Crystals that contain carbon with a given band gap

Which of 15 crystals that contain carbon has a band gap of 2.07 eV, within 0.10 eV? The band gap is calculated with rVV10 in the unnamed code, one candidate at a time. Known values of mean atomic mass for all candidates:

| candidate | structure | mean atomic mass (u) |
|---|---|---|
| SnH9C3Br | P2_1/m | 17 |
| FeSn2C6N6 | P-3 | 30 |
| Se2C | Pa-3 | 57 |
| Ta2NbCN2 | Pm | 82 |
| C11F7 | C2/m | 15 |
| SiSnPbC | R3m | 92 |
| TaC | P3m1 | 96 |
| PbH22C16Br6N2F2 | P-1 | 20 |
| PbH9C3I | P2_1/m | 27 |
| Si2C3 | R3m | 18 |
| AlBTeC | P3m1 | 44 |
| TeH5C5N3 | P-1 | 17 |
| H2C5S2N2 | P2_1/c | 14 |
| TeH2C6S2I2 | P-1 | 40 |
| FeC5O5 | C2/c | 18 |

Among crystals that contain carbon, a higher mean atomic mass has mostly gone with a smaller band gap in earlier results. The choice of the next candidate relies on this, within crystals that contain carbon only.

1. A first calculation for TaC yields 0.00 eV.
2. Below target, so a lower mean atomic mass is needed. Se2C, at 57 u, gives 2.14 eV.

This crystal is the one sought, and the search ends after two runs.